Screening crystals of two elements by electron mean free path at 300 K

We have 10 crystals of two elements and want the one whose electron mean free path at 300 K is 6.9 nm, give or take 0.4 nm. Using PBEsol in the unnamed code, we compute the electron mean free path at 300 K candidate by candidate.

We start from known values. Earlier calculations give the following Fermi velocities:

```
candidate             mean Fermi velocity (×10⁵ m/s)
In2Rh (antifluorite)                           8.492
LuAg (CsCl type)                               6.231
ZrCu (P4/nmm)                                  4.965
Cu3Ag (Cmmm)                                   9.837
TiAl3 (I4/mmm)                                 4.599
IrSn2 (fluorite)                               7.433
ZnIn2 (fluorite)                              13.390
Ta2Si (CdI2 type)                              4.746
TiS (NiAs type)                                2.772
YTe (WC type)                                  2.726
```

Among crystals of two elements, a higher Fermi velocity mostly goes with a longer electron mean free path at 300 K, according to earlier results. That helps us pick the next candidate.

The first candidate, LuAg, comes out at 9.0 nm.

The value is too high. Going to a lower Fermi velocity, the next candidate is ZrCu at 4.965 ×10⁵ m/s, giving 6.7 nm.

This is the crystal we were looking for, found after two runs.